### Crystals that contain gallium: picking one by its entropy at 298 K

We search 10 crystals that contain gallium for an entropy at 298 K of 19.88 J/(K·mol of atoms), within 0.60 J/(K·mol of atoms), calculating one candidate at a time with PBEsol in VASP 6.6.1.

From earlier calculations we already have the volume per atom of each candidate, and we put them in a table.

| candidate | structure | volume per atom (Å³) |
|---|---|---|
| GaIn3N4 | Cm | 14.4 |
| Ga3SbAsP | Cm | 23.5 |
| AlGaIn2As4 | P-42m | 25.4 |
| Ga2InSbAs2 | I-4m2 | 26.5 |
| Ga2Pt | antifluorite | 17.3 |
| Al2GaP3 | P3m1 | 20.3 |
| Ga4SbAs2P | P-42m | 23.4 |
| AlGa2As3 | P3m1 | 22.8 |
| AlGa2SbP2 | P3m1 | 22.9 |
| Y2ScGaN4 | R-3m | 12.3 |

If we look at earlier results for crystals that contain gallium, a larger volume per atom mostly comes with a higher entropy at 298 K. We choose the next candidate with that in mind.

1. First up is Ga4SbAs2P. It comes out at 33.18 J/(K·mol of atoms).
2. Since we're above the target, we try GaIn3N4, with its smaller volume per atom of 14.4 Å³. It gives 21.60 J/(K·mol of atoms).
3. Fitting a straight line to the last two results, we land at a volume per atom of roughly 13.1 Å³. Among those left, Y2ScGaN4 is closest with 12.3 Å³, and it gives 20.24 J/(K·mol of atoms).

That is the one we want, so we stop the search after three runs.